Target: a density of 4.469 g/cm³ within 0.090 g/cm³. Candidates: 10 crystals of space group R3m. Calculations: r2SCAN+rVV10, VASP 6.6.1, one at a time. Candidates and their known mean atomic mass:

| candidate | mean atomic mass (u) |
|---|---|
| GeSb2Te4 | 118.08 |
| Si2GeC2 | 30.56 |
| WTeS | 114.50 |
| Ge4SnTe4Se | 99.86 |
| SiGe | 50.36 |
| InSbAsP | 85.62 |
| SbAsTe2S | 96.79 |
| InGe2SbTe5 | 113.32 |
| Si3Ge4Sn | 61.69 |
| TiSe2 | 68.60 |

Earlier results for crystals of space group R3m show that those with a higher mean atomic mass mostly have a higher density. This guides the choice among the candidates. First candidate: SbAsTe2S, with a density of 5.805 g/cm³. Above the target, so the choice moves to a lower mean atomic mass. TiSe2 (68.60 u) gives 5.104 g/cm³. A straight line through the last two results puts the target at a mean atomic mass of about 43.06 u. Nearest among those left: SiGe (50.36 u), which gives 3.926 g/cm³. Estimate (straight line, last two results): mean atomic mass of 58.77 u. Remaining candidate closest to it: Si3Ge4Sn, 61.69 u. Result: 4.459 g/cm³. This meets the target of 4.469 g/cm³, so the search ends with this crystal.